### Finding the biaxial strain in the (010) plane that gives ZnPbS2 (Cm) a chosen volume per atom

The question here is at which biaxial strain in the (010) plane the volume per atom of ZnPbS2 (Cm) reaches 24.17 Å³, within 0.06 Å³. We answer it with PBEsol calculations in GPAW. Keep in mind that runs are possible only at -1.5, -0.75, 0, +0.75 and +1.5 %, and at no other setting.

We begin at +1.5 %, which gives 24.75 Å³. The value so far is too high. We know that stretching a crystal usually gives it more volume, so the next setting should be on the side this points to. That is +0.75 %, and it gives 24.45 Å³. The linear estimate from the last two runs is about +0.05 %. We take 0 %, the nearest setting we have, which gives 24.15 Å³. That is within the tolerance of the target, so the search ends here.